For AlGa3In2P6 (Cm), we look for the strain along [010] under uniaxial stress that brings the uniaxial stress to -1.9 GPa, within 0.3 GPa. The runs are done with PBEsol in Quantum ESPRESSO. Runs can only be done at -3, -1.5, +1.5 and +3 %. Nothing in between is available.

We start at +3 % and obtain 3.2 GPa.

We know that more stretching needs more tensile stress. With the value so far too high, the next setting to try is +1.5 %. It gives 1.7 GPa.

Joining the last two results by a straight line gives about -2.1 % for the target. At -1.5 %, the nearest setting, the result is -1.8 GPa.

This meets the tolerance, which ends the search after three runs.